# Selecting one of the crystals of space group Pmmn by transverse speed of sound

Among 11 crystals of space group Pmmn, I searched for one with a transverse speed of sound within 0.09 km/s of 2.10 km/s, calculating the candidates one at a time with PET-OMat-S in UPET.

Earlier calculations give the volume per atom of all candidates, as listed below.

| candidate | volume per atom (Å³) |
|---|---|
| VNi4Mo | 11.84 |
| TiNiSi2 | 13.62 |
| CoCu2Sn | 13.75 |
| HfVNi4 | 12.86 |
| ScInN2 | 12.28 |
| CuAg | 14.97 |
| ScZrN2 | 11.81 |
| NiCu2Sn | 13.81 |
| Cu3Ag | 13.34 |
| Ni3Pd | 12.02 |
| InAs | 23.43 |

For crystals of space group Pmmn, earlier results indicate that a larger volume per atom mostly goes with a smaller value of transverse speed of sound, and I chose the candidates with this in mind. I started with Ni3Pd, which gives 2.45 km/s. The result lies above the target, so the next candidate was HfVNi4, with a larger volume per atom of 12.86 Å³. Its result is 2.44 km/s. Since the result is too high, the next candidate has a larger volume per atom. I chose NiCu2Sn (13.81 Å³), which gives 2.10 km/s. This crystal meets the target of 2.10 km/s, and I ended the search here.